The aim is to find which of 13 crystals of three elements has an effective hole mass of 2.441 mₑ within 0.100 mₑ. Calculations with PBEsol in VASP treat the candidates one after the other. The crystal structures come from a prior relaxation with PBE. For each candidate, the minimum direct gap is known from earlier calculations, as the following table shows.

```json
[
  {"candidate": "Zn3Te2S", "structure": "I-4m2", "minimum direct gap (eV)": 0.890},
  {"candidate": "MgZnSe2", "structure": "R3m", "minimum direct gap (eV)": 1.429},
  {"candidate": "CoAsP", "structure": "P2_1", "minimum direct gap (eV)": 0.349},
  {"candidate": "HfSi5C6", "structure": "P3m1", "minimum direct gap (eV)": 1.244},
  {"candidate": "Al6BiSb5", "structure": "P-4m2", "minimum direct gap (eV)": 0.887},
  {"candidate": "K2WO4", "structure": "spinel", "minimum direct gap (eV)": 4.789},
  {"candidate": "SiGeO4", "structure": "C222_1", "minimum direct gap (eV)": 3.984},
  {"candidate": "In3BiO6", "structure": "R3", "minimum direct gap (eV)": 2.263},
  {"candidate": "Na3AsSe4", "structure": "P-42_1c", "minimum direct gap (eV)": 0.470},
  {"candidate": "Tl3IrF6", "structure": "Fm-3m", "minimum direct gap (eV)": 1.155},
  {"candidate": "AlGa4P5", "structure": "I-4m2", "minimum direct gap (eV)": 1.498},
  {"candidate": "Zr3HfS8", "structure": "I-42m", "minimum direct gap (eV)": 1.069},
  {"candidate": "YNbO4", "structure": "P-4m2", "minimum direct gap (eV)": 2.062}
]
```

For crystals of three elements, a larger minimum direct gap mostly goes with a larger effective hole mass in earlier results. We use this trend to choose the next candidate. The search begins with SiGeO4, which yields 2.622 mₑ. To bring the value down, we move to In3BiO6, which has a smaller minimum direct gap (2.263 eV). Its result is 2.470 mₑ. This crystal is therefore the one we look for, and the search ends.